Goal: a mean nearest-neighbour distance of 1.6168 Å for Si2GeO6 (C222), within 0.0010 Å, by adjusting the pressure. All runs use r2SCAN in VASP 6.6.1. The available settings are 0, 3, 6, 9 and 12 GPa. I cannot run the calculation at any other value.

I start at 0 GPa, which gives 1.6243 Å. So far the result has been too high. Pressure usually brings the atoms closer together, which is why I chose 3 GPa for the next run. The result was 1.6166 Å. The value is within the tolerance, which completes the search in two runs.